Setting the volume per atom of TiTaSi3Ge (C222) by way of the biaxial strain in the (010) plane

The question is at what biaxial strain in the (010) plane the volume per atom of TiTaSi3Ge (C222) equals 14.162 Å³, give or take 0.050 Å³. Each run is a PBEsol calculation in SIESTA 5.4.2. Calculations can be done at -4.5, -3, -1.5 and 0 % and at no other setting.

The search begins at 0 %, with a result of 14.496 Å³.

The value so far is too high. Since stretching a crystal usually gives it more volume, the next setting to try is −1.5 %. It gives 14.132 Å³. Close enough to the target of 14.162 Å³. The search ends after two runs.